Suppose we need the density of TiNbN2 (P4/mmm) to be 6.845 g/cm³, to within 0.020 g/cm³. At which biaxial strain in the (100) plane does that happen? Calculations with PBEsol in VASP can tell us. You cannot pick any value you like here. Runs are possible at -2, -1, 0, +1 and +2 %, and at no other settings.

The first calculation, at −1 %, gives 7.132 g/cm³. So far the value is too high. Since stretching a crystal usually lowers its density, the next setting should lie on the side this points to, so we try +1 %. It gives 6.950 g/cm³. A straight line through the last two runs reaches the target at about +2.2 %. The nearest available setting is +2 %, which gives 6.859 g/cm³. Since this lies within the tolerance, no further runs are needed.